Target: a maximum zone-centre phonon frequency without LO shift of 805.6 cm⁻¹, within 20.0 cm⁻¹, among 14 crystals of four elements. Each candidate is calculated in turn using PET-OMat-S in UPET.

Each candidate's mean atomic mass is known in advance:

| candidate | structure | mean atomic mass (u) |
|---|---|---|
| LaYSc2O6 | P4/mmm | 41.37 |
| VGaSiC | P3m1 | 40.19 |
| Ge2SnTe2Se | P-3m1 | 99.69 |
| MnFePdPt | Pmmm | 103.07 |
| Cd4Te2SeS | Pm | 101.98 |
| Y2MgNiAu | Cmmm | 91.56 |
| Cs2BaTiS4 | P-3m1 | 72.41 |
| Ca2LaTaN4 | I-4m2 | 57.01 |
| LaCeB8C4 | I4/mmm | 29.54 |
| Ti3Ir3Si2Ge | P-62m | 94.34 |
| Hf6SiSnB | P-6 | 136.50 |
| ZrTi2Nb2N5 | Cm | 44.28 |
| Ba2ZrVO6 | P4/mmm | 51.28 |
| Be3InAs2P | P-6m2 | 46.10 |

The choice is guided by earlier results for crystals of four elements: where the mean atomic mass is higher, the maximum zone-centre phonon frequency without LO shift is mostly lower.

1. The search starts with Cd4Te2SeS, which gives 242.4 cm⁻¹.
2. Too low, so the search moves to a lower mean atomic mass and takes Be3InAs2P, with 46.10 u. The result is 572.1 cm⁻¹.
3. Below target. Next is LaCeB8C4, whose mean atomic mass is lower, at 29.54 u. It returns 1327.7 cm⁻¹.
4. Drawing a straight line through the last two points gives a mean atomic mass of roughly 40.98 u. Nearest among the rest is LaYSc2O6 (41.37 u), yielding 802.7 cm⁻¹.

The search ends with this crystal, which meets the target after four runs.